A crystal with a substitution energy of −1.00 eV within 0.20 eV is sought among 15 gallium-doped crystals. The calculations, performed one candidate at a time, employ r2SCAN in the unnamed code.

Earlier calculations provide the change in volume per atom for every candidate, as summarised in the following table.

```
candidate  crystal structure                      defect  change in volume (%)
Mg2InAgS4              I-42m  Ga-doped, cell of 40 atoms                   0.3
Si3Sn                 P2_1/m  Ga-doped, cell of 32 atoms                  −1.6
PtSb2                   Pa-3  Ga-doped, cell of 48 atoms                  −0.4
Al12CuRu                Amm2  Ga-doped, cell of 56 atoms                   0.0
NiPdSi                 P-62m  Ga-doped, cell of 27 atoms                   0.7
InAg2BSe4                I-4  Ga-doped, cell of 32 atoms                  −1.6
Mo3Sn                  Pm-3n  Ga-doped, cell of 32 atoms                  −1.1
LaPt3Si                 P4mm  Ga-doped, cell of 30 atoms                   0.6
Si                      Ia-3  Ga-doped, cell of 64 atoms                   0.0
ZrTiSi2               Pmn2_1  Ga-doped, cell of 32 atoms                   0.6
Mo5Si3                I4/mcm  Ga-doped, cell of 32 atoms                   0.6
Sc6In2CN               Fm-3m  Ga-doped, cell of 40 atoms                  −0.7
InAgSe2                I-42d  Ga-doped, cell of 40 atoms                  −1.2
Sr2NbAlO6              Fm-3m  Ga-doped, cell of 40 atoms                   1.0
Cs2PdC2                P-3m1  Ga-doped, cell of 30 atoms                   4.3
```

Earlier results for gallium-doped crystals show that those with a larger change in volume per atom mostly also have a higher substitution energy. This tendency guides the choice of candidates. For the first candidate, Ga-doped ZrTiSi2, the calculation yields 0.46 eV. The result being too high, the search proceeds to Ga-doped Mo3Sn, whose change in volume per atom of −1.1 % is smaller. It returns −0.97 eV. This identifies the crystal sought, and no further candidates need to be examined.